We want to find the pressure at which the band gap of MgCdSn2O6 (R3) reaches 1.79 eV, within 0.01 eV. We answer this with calculations using PBE in VASP. Only the following settings are possible for the runs: 0, 3, 6 and 9 GPa.

The first run is at 0 GPa. It gives 1.60 eV.

The search started at one end of the range, and the result was too low. That leaves only the settings on one side. I chose 3 GPa for the next run. The result was 1.70 eV.

From the last two runs, a straight line puts the target near 5.7 GPa. We use 6 GPa, which is nearest. This gives 1.79 eV.

That is close enough to the target of 1.79 eV. The search stops here.

Here are all the runs, from first to last.

```
pressure (GPa)  band gap (eV)
0                        1.60
3                        1.70
6                        1.79
```